### Which of the crystals that contain indium has the wanted band gap

The aim is to find, among 13 crystals that contain indium, one with a band gap of 0.886 eV, within a tolerance of 0.050 eV. The calculations use SCAN+rVV10 in VASP and are done one candidate at a time. The atomic positions and cell shapes were taken from a prior relaxation with r2SCAN. The following table lists the known mean atomic mass of each candidate.

```
candidate	structure	mean atomic mass (u)
AlInAg2Se4	Pm	84
In4Au	I4_1/a	131
In3SbTe2	Immm	120
In3Pd2	P-3m1	111
Ga5InSb6	P3m1	99
ZrIn2F6	C2/m	48
InAgSe2	Pmn2_1	95
ZnGa2In2CdO8	Pm	48
InCuTe2	I-42d	108
Ga5InN6	P3m1	46
ScIn3C3	P6_3/mmc	61
ZnIn4P4S	R3m	68
AlIn4As2P3	R3m	73
```

In earlier results for crystals that contain indium, the band gap was mostly smaller when the mean atomic mass was higher. The next candidate is chosen with this in mind.

1. For the first candidate, AlIn4As2P3, the band gap comes out as 0.674 eV.
2. Too low. Moving to a lower mean atomic mass, the search takes ZnIn4P4S, at 68 u, which returns 0.882 eV.

The target of 0.886 eV is met by ZnIn4P4S, at 0.882 eV, after two runs.